At what pressure does the minimum direct gap of Y2ScInN4 (R3m) come to 1.380 eV, within 0.005 eV? I answered this with PBEsol calculations in Quantum ESPRESSO. For this part of the report, the only settings that could be modelled were 0, 4, 8 and 16 GPa.

I started at 0 GPa, which gives 1.432 eV.

The first run used the setting at one end of the available range, and the value it gave was too high. This meant that only the settings on one side of it were left to try, so the next run used 4 GPa, which gave 1.404 eV.

A straight line through the last two runs reaches the target at about 7.4 GPa. The nearest available setting is 8 GPa, which gives 1.377 eV.

This is close enough to 1.380 eV to meet the tolerance, and so the search ended.